Target: a lattice thermal conductivity at 300 K of 16 W/(m K) for LiZnN (half-Heusler), within 1 W/(m K). Parameter: biaxial strain in the (111) plane. Method: PET-OMAD-S+D3(BJ) in UPET. Runs are limited to -1.5, 0, +1.5 and +3 %.

Run 1 at 0 % gives 19 W/(m K). The value is too high, and the direction of change is not yet known, so a second run is made at +3 %, giving 13 W/(m K). A linear estimate from the last two points puts the target near +1.5 %. The run at +1.5 %, the closest available setting, gives 16 W/(m K). The result is within the tolerance, so no further runs are needed. Total: three runs.

The runs described above are listed below in the order in which they were performed.

```
strain (%)  lattice thermal conductivity at 300 K (W/(m K))
0                                                        19
3                                                        13
1.5                                                      16
```